## Screening of crystals of two elements for a target maximum zone-centre phonon frequency without LO shift

Using the unnamed code and HSE06, the maximum zone-centre phonon frequency without LO shift of 9 crystals of two elements is calculated one candidate at a time until a value of 890.01 cm⁻¹ within 20.00 cm⁻¹ is found.

The mean nearest-neighbour distance of each candidate is known from earlier calculations and is listed below.

| candidate | mean nearest-neighbour distance (Å) |
|---|---|
| Cu2C (antifluorite) | 2.146 |
| RhSn2 (fluorite) | 2.736 |
| Al4C3 (R-3m) | 1.960 |
| Au3Pt (Cu3Au type) | 2.881 |
| GaP (rock salt) | 2.557 |
| HfW2 (cubic Laves) | 2.836 |
| GaN (rock salt) | 2.105 |
| PtRh3 (Cu3Au type) | 2.698 |
| SnO2 (rutile) | 2.059 |

The choice is guided by earlier results for crystals of two elements, in which a larger mean nearest-neighbour distance mostly came with a lower maximum zone-centre phonon frequency without LO shift.

The search starts with GaP, which gives 131.94 cm⁻¹.

A smaller mean nearest-neighbour distance is sought because the last value is too low. The candidate Al4C3 (1.960 Å) is taken and gives 890.36 cm⁻¹.

The crystal sought is thereby found, and no further candidates are examined.